The task was to identify, among 13 crystals of three elements, a crystal with a mean nearest-neighbour distance of 2.07 Å ± 0.02 Å. I calculated candidates one by one using r2SCAN-L in VASP. The candidates and their known mean atomic mass are as follows.

```
candidate          mean atomic mass (u)
Si3SnO8 (Cmmm)                    27.58
MgMoN2 (P6_3/mmc)                 37.07
Co6NiPd (Pmm2)                    64.84
TiNb2Si2 (P4/mbm)                 57.97
MgSnO3 (Cmcm)                     38.20
MgSc2O4 (R3m)                     25.46
LuSc3N4 (P-43m)                   45.73
W2SiGe3 (Amm2)                   102.28
Al4Ni3Ag (Cmmm)                   48.98
Zr3C2N (I4/mmm)                   51.95
LaWO4 (Cmmm)                      64.46
Ge3Se4O2 (P1)                     62.86
TaNbN (P4/nmm)                    95.95
```

I guide the choice by a trend seen in earlier results for crystals of three elements: those with a higher mean atomic mass mostly have a larger mean nearest-neighbour distance. Starting candidate: Al4Ni3Ag, result 2.54 Å. Since the value exceeds the target, I took MgSc2O4, whose mean atomic mass is lower at 25.46 u. The result was 2.02 Å. From a straight line through the last two results, the target lies at a mean atomic mass of about 27.72 u. The run for Si3SnO8, the nearest remaining candidate at 27.58 u, gave 1.81 Å. Contrary to the rule of thumb, Si3SnO8 lies further from the target. The mean atomic mass is evidently not all that counts, and I went on with further candidates. Since the value falls short of the target, I took LuSc3N4, whose mean atomic mass is higher at 45.73 u. The result was 2.13 Å. By a linear estimate from the last two results, the target corresponds to a mean atomic mass near 42.33 u. The closest candidate left is MgSnO3, at 38.20 u. It gave 2.07 Å. The calculation for MgSnO3 gave 2.07 Å, which meets the target of 2.07 Å. The search took five runs.